Finding the strain along [100] under uniaxial stress at which Sr2RuSnO6 (C2/m) reaches the wanted volume per atom

I wanted to find the strain along [100] under uniaxial stress at which Sr2RuSnO6 (C2/m) has a volume per atom of 12.694 Å³ (tolerance 0.005 Å³), so I ran VASP with PBEsol at several settings. The settings available to me are -1, -0.5, 0, +0.5 and +1 %, and nothing in between.

At 0 %, the first result was 12.680 Å³.

The last result was too low, and since stretching a crystal usually gives it more volume, +1 % was the sensible next setting. That run gave 12.725 Å³.

The last two runs, joined by a straight line, point to about +0.31 %. I went with +0.5 %, the closest I could do, which gave 12.703 Å³.

I ended without a setting that works. 0 % and +0.5 % are adjacent settings whose results bracket 12.694 Å³, yet both miss the tolerance. +0.5 % comes closest at 12.703 Å³, and interpolating linearly puts the target near +0.30 %.